**How I picked one of the single layers that contain selenium for its electron affinity**

The question is which of 12 single layers that contain selenium has an electron affinity of 4.33 eV, within 0.06 eV. I calculated the electron affinity one candidate at a time with PBE in CP2K. Before these calculations, the geometries had already been relaxed with PBE+D3(BJ).

From earlier calculations I already had the band gap of each candidate:

\begin{tabular}{lr}
\hline
candidate & band gap (eV) \\
\hline
ZrHf2SeS5 & 0.97 \\
Ta2Se5 & 0.80 \\
Hf4PtSe2S8 & 0.91 \\
Re3Te2Se2Br & 0.79 \\
ZrHf3Se4S4 & 0.65 \\
WMoSe4 & 1.55 \\
Ta2GaBiSe8 & 0.44 \\
MoSe2 & 1.57 \\
Pt2SnSe6 & 1.08 \\
ZrSe3 & 0.29 \\
HfSn2Se6 & 0.36 \\
ZrHfSe4 & 0.42 \\
\hline
\end{tabular}

I chose the next candidate using a trend from earlier results: for single layers that contain selenium, a larger band gap mostly means a smaller electron affinity.

I started with Re3Te2Se2Br, which gives 5.02 eV.

Since the value is too high, the next choice is WMoSe4, whose band gap is larger at 1.55 eV. The result is 3.65 eV.

A straight line through the last two results puts the target at a band gap of about 1.17 eV. Of the candidates left, Pt2SnSe6 comes nearest with 1.08 eV, and it gives 4.32 eV.

This crystal is the one I was searching for.